**Matching a wanted band gap within crystals with the spinel structure that contain sulfur**

Which of 10 crystals with the spinel structure that contain sulfur has a band gap of 0.59 eV, within 0.06 eV? The band gap is computed one candidate at a time with PBEsol in Quantum ESPRESSO 7.5. Previous calculations provide the mean nearest-neighbour distance for each candidate, listed below.

| candidate | mean nearest-neighbour distance (Å) |
|---|---|
| ZnAl2S4 | 2.342 |
| Sc2CdS4 | 2.519 |
| Mg2SiS4 | 2.272 |
| ZnFe2S4 | 2.257 |
| Ti2FeS4 | 2.258 |
| ZnIn2S4 | 2.430 |
| Cr2HgS4 | 2.400 |
| CrNi2S4 | 2.171 |
| ZnCo2S4 | 2.242 |
| La2MgS4 | 2.629 |

For crystals with the spinel structure that contain sulfur, previous calculations show mean nearest-neighbour distance and band gap mostly rising together: a larger mean nearest-neighbour distance, a larger band gap. The choice follows from that.

1. The first candidate is CrNi2S4, with a band gap of 0.00 eV.
2. Too low. A larger mean nearest-neighbour distance should help, so the next candidate is Mg2SiS4, with a mean nearest-neighbour distance of 2.272 Å. It gives 1.16 eV.
3. Joining the last two results by a straight line, the target falls at a mean nearest-neighbour distance of about 2.222 Å. Next is ZnCo2S4, at 2.242 Å: 0.58 eV.

This crystal fits, so the search stops.